The aim is to find the share of Se replaced by Te at which the band gap of In4Se3S (single layer) equals 2.032 eV, within a tolerance of 0.030 eV. The calculations use LAK in VASP. The crystal structures had been relaxed beforehand with r2SCAN. The set of settings at which calculations were possible is limited to 0, 33.3, 66.7 and 100 %.

The starting point is 100 %, for which the calculation returns 1.763 eV. A value that is too low at an extreme setting leaves only one direction open. Accordingly, 66.7 % was examined next, and it gave 1.942 eV. Although the previous step brought the value closer to the target, it did not go far enough. The next run is made further on, at 33.3 %, and yields 2.099 eV. No setting satisfies the requirement. The target, 2.032 eV, falls between the results obtained with the neighbouring settings 33.3 % and 66.7 %, and neither is within the tolerance. Setting 33.3 % comes nearest, with 2.099 eV. Interpolating linearly between the two gives approximately 48 %.